## Finding the strain along [100] under uniaxial stress that gives TaNO (P2_1/c) the wanted band gap

So, for TaNO (P2_1/c), we're looking for the strain along [100] under uniaxial stress where the band gap comes out at 1.96 eV, within 0.01 eV. Each run is a PBE calculation in CP2K. Here the choice is fixed in advance: a run is possible at 0, +1, +2 and +3 % and at no other setting.

We start at +1 % and get 2.01 eV. Higher than we want. A single run can't show the direction, so we take +3 % next and get 2.10 eV. If the change were linear, the target would be at about −0.1 %. Nearest to that is 0 %, and the run there gives 1.96 eV. Here the result is inside the tolerance, and the search is done after three runs.